Matching a required Young's modulus within a set of crystals that contain cobalt

Out of 11 crystals that contain cobalt, the search looks for one with a Young's modulus of 84.4 GPa ± 8.0 GPa. Each candidate is calculated in turn with MACE-MPA-0 in MACE. The table below lists, for each candidate, the volume per atom obtained in earlier calculations.

```
candidate,volume per atom (Å³)
Co9Cu (Amm2),10.97
Fe5Co2NiPt2 (P2/m),12.68
MnFe2CoB2 (Fmm2),8.79
TiTaCo (P3m1),14.74
CoNi4Si10 (R-3m),13.34
CoCuSn (P6_3/mmc),14.46
Co6NiRh (Pmm2),11.44
Co4CuPdPt2 (P2/m),13.11
Co2NiPt (C2/m),12.39
Fe3CoNi8 (C2/m),11.18
Co3Mo (Cu3Au type),11.52
```

Among crystals that contain cobalt, a larger volume per atom has mostly gone with a lower Young's modulus in earlier results, and the search uses this as a guide.

1. The search starts with Fe3CoNi8, which gives 260.7 GPa.
2. The value is above the target. Next comes a crystal with a larger volume per atom: CoCuSn, at 14.46 Å³. Its result is 100.7 GPa.
3. To bring the result down, a crystal with a larger volume per atom is chosen, namely TiTaCo at 14.74 Å³, and it yields 86.3 GPa.

As the result falls within the tolerance, this crystal is the one the search was for.